SevenNet-l3i5 calculations in SevenNet 0.13.0 are run one candidate at a time to find which of 13 crystals that contain magnesium has a formation energy of -0.513 eV/atom, within 0.080 eV/atom. Earlier calculations give the volume per atom for each candidate, as listed below.

```
candidate	structure	volume per atom (Å³)
MgHg2SeS2	P3m1	26.998
Mg2Cu2SeS3	P3m1	21.134
Mg2Ge3O8	P6_3mc	10.691
Mg2Zn3O5	C2/m	9.990
Mg4MnS5	P3m1	22.811
Mg3AlInO6	R3m	11.820
Mg3CdF8	C2/m	12.415
Mg2Ge3Sn3O8	Pm	15.012
Mg6TeSe2S3	P4/mmm	20.379
Mg3Zn4CdO8	Pm	12.884
MgZn2CdO4	P1	13.411
Mg3ScGaO6	R3m	11.858
MgZn7O8	Pm	12.391
```

The choice is guided by earlier results for crystals that contain magnesium: those with a larger volume per atom mostly have a higher formation energy.

For the first candidate, Mg2Zn3O5, the result is -1.863 eV/atom. Too low. Next comes Mg6TeSe2S3, whose volume per atom is larger at 20.379 Å³, and it gives -1.181 eV/atom. MgHg2SeS2 follows, as its volume per atom of 26.998 Å³ is larger and the last result was too low. The result is -0.537 eV/atom. This matches the target of -0.513 eV/atom within the tolerance, and after three runs the crystal sought has been found.